At what biaxial strain in the (001) plane is the minimum direct gap of Re3S4Cl (P-1) 1.272 eV, to within 0.008 eV? We find out with PBE+D3(BJ) calculations in VASP 6.6.1. Runs are possible only at -3, -1.5, 0, +1.5 and +3 %.

A run at 0 % opens the search with 1.230 eV. That is too low. One run does not show which way to go, so a second run follows at -1.5 %. It gives 1.196 eV.

The last two runs, joined by a straight line, point to about +1.9 %. The next run, at +1.5 %, the nearest available setting, gives 1.249 eV. By a straight line through the two latest runs, the target falls at about +2.8 %. The closest setting, +3 %, yields 1.272 eV. This meets the target of 1.272 eV within the tolerance, and the search stops.